Among 11 crystals of space group R3m, one with an effective electron mass of 0.12 mₑ, within 0.02 mₑ, is sought. Candidates are calculated one at a time with rev-vdW-DF2 in CP2K 2026.2.

Earlier calculations give the minimum direct gap of each candidate:

| candidate | minimum direct gap (eV) |
|---|---|
| MoSeS | 1.585 |
| GeBiSbTe4 | 0.408 |
| ScSbTeSe2 | 0.711 |
| ZnPb3Se3S | 1.293 |
| CdPb4Te4Se | 0.723 |
| Al5As3P2 | 2.051 |
| ZrSiC2 | 0.971 |
| ScAlO3 | 4.405 |
| Si3Ge7 | 0.309 |
| SiSnP2 | 1.244 |
| Ge4SnTe4S | 0.624 |

Among crystals of space group R3m, a larger minimum direct gap mostly goes with a larger effective electron mass, according to earlier results. The search uses this.

First comes ZrSiC2, which gives 0.48 mₑ. The value is too high, so GeBiSbTe4 is tried next for its smaller minimum direct gap of 0.408 eV. It gives 0.13 mₑ. This crystal is the one looked for, found after two runs.